Which of the crystals that contain sulfur has the wanted density?

The task is to find, among 14 crystals that contain sulfur, a crystal whose density is 2.78 g/cm³. A deviation of 0.20 g/cm³ is allowed. The calculations use PBE in the unnamed code, one crystal after another. We start from the mean atomic mass, which is known for all candidates:

\begin{tabular}{lrr}
\hline
candidate & structure & mean atomic mass (u) \\
\hline
TiAsS3 & C2/m & 43.8 \\
Sn4SeS3 & P4/mmm & 81.2 \\
CaS4 & Pm-3m & 33.7 \\
Sc2GaS & Cmmm & 47.9 \\
Zn2Cd3S5 & I-4m2 & 62.8 \\
Ag3S2 & P-3m1 & 77.5 \\
Ag3WS4 & Pm-3m & 79.5 \\
ZnS & Immm & 48.7 \\
Sn3S & Cu3Au type & 97.0 \\
Cd7S & I-43m & 102.4 \\
ScBiTe3S & P4mm & 111.5 \\
MnS & R-3m & 43.5 \\
As3S2 & P-3m1 & 57.8 \\
Zn2S & CdI2 type & 54.3 \\
\hline
\end{tabular}

To choose, we look at earlier results for crystals that contain sulfur. There, a higher density mostly goes with a higher mean atomic mass. The first candidate is Sn3S. Its density comes out as 6.29 g/cm³. The value exceeds the target. Next is MnS, with a lower mean atomic mass, namely 43.5 u. The calculation gives 3.93 g/cm³. We are too high. A crystal with a lower mean atomic mass should help. CaS4 has 33.7 u and gives 2.79 g/cm³. So this is the crystal we wanted. The search took three runs.